# Search over biaxial strain in the (10-10) plane for a set mean nearest-neighbour distance of AlN (wurtzite)

Question: at which biaxial strain in the (10-10) plane does the mean nearest-neighbour distance of AlN (wurtzite) reach 1.888 Å, within 0.001 Å? Calculations with PET-MAD-S 1.6+D3(BJ) in UPET are used to find out. Calculations are limited to -0.8, 0, +0.8 and +1.6 %.

At 0 % the result is 1.881 Å. So far the value is too low. Known from physics: stretching a crystal usually moves its atoms apart. Next run uses +0.8 % and gives 1.885 Å. A straight line through the last two runs reaches the target at about +1.40 %. The nearest available setting is +1.6 %, which gives 1.888 Å. That is within the tolerance of the target, so the search stops here.